We want to find the strain along [111] under uniaxial stress at which the band gap of BP (zinc blende) reaches 1.038 eV, within 0.020 eV. We answer this with calculations using PBEsol in Quantum ESPRESSO 7.5. The runs are limited to -3, -2, -1 and 0 %.

We start at 0 %. The result is 1.116 eV. The search started at one end of the range, and the result was too high. That leaves only the settings on one side. I chose -1 % for the next run. The result was 1.028 eV.

This is within the tolerance, and the search is finished. An interpolation between the runs puts the exact value of 1.038 eV at about -0.89 %.